# Which of the crystals that contain bismuth has the wanted elastic constant C12

Among 11 crystals that contain bismuth, we look for one whose elastic constant C12 is 40 GPa, allowing 1 GPa. Each candidate's elastic constant C12 is calculated in turn using PET-MAD-S 1.6+D3(BJ) in UPET.

The following table gives the volume per atom of every candidate, as found in earlier calculations.

```
candidate	structure	volume per atom (Å³)
Li3BiTe3	R3c	27.741
BiSb3Te5Se	R3m	32.242
CuBiAsCl	P3m1	26.780
BiSbI6	P312	41.668
Bi3SbTe3Se3	R3m	31.144
AgBiF4	R-3m	15.342
ZnHgBiI	P3m1	34.927
CaAlBiO	P6_3mc	21.965
ScBiTeSe2	R3m	27.915
ScBiTe2Se	R3m	29.570
Bi2Se3	R-3m	28.785
```

For crystals that contain bismuth, earlier results indicate that the volume per atom and the elastic constant C12 mostly move in opposite directions, with a larger volume per atom going with a lower elastic constant C12. We let this guide the search.

For the first candidate, ScBiTeSe2, the calculation gives 21 GPa. Since the result is below the target, we turn to a crystal with a smaller volume per atom, namely CaAlBiO (21.965 Å³). It gives 40 GPa. We have therefore found the crystal in question and can stop here.